The question here is which of 10 crystals that contain aluminium has an effective hole mass of 3.03 mₑ, to within 0.20 mₑ. I calculated the effective hole mass of the candidates one after another with RPBE, using VASP. All calculations start from structures that I relaxed previously with PBEsol.

The band gap of every candidate is known from earlier calculations and is given in the following table.

```
candidate           band gap (eV)
Al6Sb3AsP2 (Pmm2)           0.935
Al3As2P (Cmc2_1)            1.878
YSc2Al2N5 (R-3m)            0.455
Al2AsP (R3m)                1.456
AlBiO3 (R3c)                2.974
Y2ScAlIn4N8 (P3m1)          0.950
CsAlSiO4 (Pnc2)             4.076
YAlN2 (P3m1)                2.059
TaNbAl2O8 (Cm)              3.683
Al4SiO8 (C2/m)              4.680
```

The choice of candidates was guided by earlier results for crystals that contain aluminium, in which a larger band gap was mostly accompanied by a larger effective hole mass.

The search opened with YSc2Al2N5, which yielded 0.45 mₑ. This is too low, so I turned to a crystal with a larger band gap: AlBiO3, whose band gap is 2.974 eV. It gave 1.62 mₑ. With the result too low, I selected TaNbAl2O8, which has a larger band gap of 3.683 eV. It yielded 2.90 mₑ. This matches the target of 3.03 mₑ within the tolerance, so the search ended here after three runs.